**Hf4Ni7Ge6 (Im-3m): the strain along [001] under uniaxial stress required for a given volume per atom**

Calculations with r2SCAN in VASP were used to find the strain along [001] under uniaxial stress at which Hf4Ni7Ge6 (Im-3m) has a volume per atom of 14.185 Å³, within 0.007 Å³. Runs can only be carried out at the following settings: -0.8, 0, +0.8 and +1.6 %.

The search was started at -0.8 %, where 14.135 Å³ was obtained.

So far the value is too low. The next setting, 0 %, was picked on the side indicated by the fact that stretching a crystal usually gives it more volume, and it gave 14.169 Å³.

The last step went the right way but not far enough, so +0.8 %, further on, was run next. It gave 14.205 Å³.

The search ended without a suitable setting. The results for 0 % and +0.8 %, which are neighbours among the available settings, enclose the target of 14.185 Å³, yet both lie outside the tolerance. 0 % comes closest, at 14.169 Å³, and linear interpolation between the two gives about +0.36 % for the target.